### Finding a crystal with a given band gap among crystals with the zinc-blende structure

There are 12 crystals with the zinc-blende structure to choose from. We want a band gap of 1.792 eV, with a tolerance of 0.200 eV. VASP computes one candidate at a time with HSE06+D3(BJ). The structures used here come from a relaxation with PBEsol. Below, each candidate appears with its known mean atomic mass.

| candidate | mean atomic mass (u) |
|---|---|
| BeSe | 43.99 |
| SiC | 20.05 |
| BN | 12.41 |
| BAs | 42.87 |
| InP | 72.90 |
| HgTe | 164.09 |
| BeTe | 68.31 |
| AlN | 20.49 |
| InN | 64.41 |
| AlP | 28.98 |
| ZnTe | 96.49 |
| GaBi | 139.35 |

Earlier results for crystals with the zinc-blende structure show a pattern. Those with a higher mean atomic mass mostly have a smaller band gap. This guides the choice.

The first calculation is for InN. It yields 0.534 eV. This is too low. So a crystal with a lower mean atomic mass comes next. That is AlP, with a mean atomic mass of 28.98 u. It gives 2.310 eV. A linear estimate asks for a mean atomic mass of about 39.31 u. Of the remaining crystals, BAs is nearest, with 42.87 u. This gives 1.854 eV. This crystal is the one we were looking for. The search ends.